The question here is which of 10 crystals of space group P-4m2 reaches an elastic constant C11 of 104 GPa, give or take 9 GPa. We calculated the elastic constant C11 one candidate at a time, using MACE-MPA-0 in MACE 0.3.16.

From earlier calculations we already know the volume per atom for every candidate. These values are shown here:

| candidate | volume per atom (Å³) |
|---|---|
| LiMg2In2Pd3 | 17.2 |
| Co4Ni3Cu | 11.1 |
| HoGa3Cd2Co | 19.5 |
| WGeC2 | 12.4 |
| Pt2IN | 19.3 |
| La4MnFe3Si4 | 19.8 |
| Ga3CuAs2Se2 | 23.3 |
| Ca4Te3Se | 37.7 |
| Ge2SnPb | 30.3 |
| MgZnO2 | 12.3 |

To pick candidates, we used a trend from earlier results for crystals of space group P-4m2. There, a larger volume per atom mostly comes with a lower elastic constant C11. The first candidate is Ge2SnPb, and its elastic constant C11 comes out as 61 GPa. This is too low, so next we tried a crystal with a smaller volume per atom: La4MnFe3Si4, whose volume per atom is 19.8 Å³. It gives 130 GPa. A linear estimate based on the last two results gives a volume per atom of about 23.8 Å³. Of the remaining crystals, Ga3CuAs2Se2 is closest at 23.3 Å³, and its result is 108 GPa. The result for Ga3CuAs2Se2, 108 GPa, is within the tolerance, so Ga3CuAs2Se2 is our answer. The search took three runs.